PBEsol calculations in VASP 6.6.1 are used to find the pressure at which the volume per atom of TaN (WC type) equals 10.410 Å³ to within 0.020 Å³. Runs are available at 0, 3, 6, 9 and 12 GPa and at no other settings.

Starting at 12 GPa, we get a result of 10.329 Å³.
The value obtained so far is too low. Since pressure lowers the volume per atom, the next run uses 6 GPa, which gives 10.484 Å³.
From the last two results, a linear estimate places the target at roughly 8.9 GPa. The run at 9 GPa, the nearest available setting, yields 10.405 Å³.
That is within the tolerance, and the search stops here, after three runs in total.